For Ge2SiN4 (P2_1/m), the biaxial strain in the (001) plane is varied until the minimum direct gap comes to 2.77 eV, within 0.01 eV. The calculations use PBEsol in GPAW 26.7.0. Runs are possible at 0, +0.5, +1 and +1.5 % only.

Run 1, at 0 %: 2.81 eV.

Because the first run sat at the edge of the range and its value was too high, the search can only move in one direction. +1 % is next and yields 2.72 eV.

The last two results, joined by a straight line, reach the target at about +0.44 %. At +0.5 %, the nearest available setting, the result is 2.77 eV.

This matches the target within tolerance. Three runs in total.